Using UPET at the PET-OMAD-S level, we search for the strain along [0001] under uniaxial stress at which LaAgO2 (R-3m) attains a maximum zone-centre phonon frequency without LO shift of 551.1 cm⁻¹, to within 1.0 cm⁻¹. No settings other than -2, -1, 0, +1 and +2 % were included in the calculations.

At −1 %, the first run returns 563.8 cm⁻¹.

As the result lies above the target and the direction of change is not yet known, a second calculation is carried out at 0 %. It gives 558.4 cm⁻¹.

A linear estimate based on the last two runs places the target near +1.4 %. The closest setting available is +1 %, which yields 550.7 cm⁻¹.

As this matches 551.1 cm⁻¹ within the tolerance, the procedure is complete after three runs.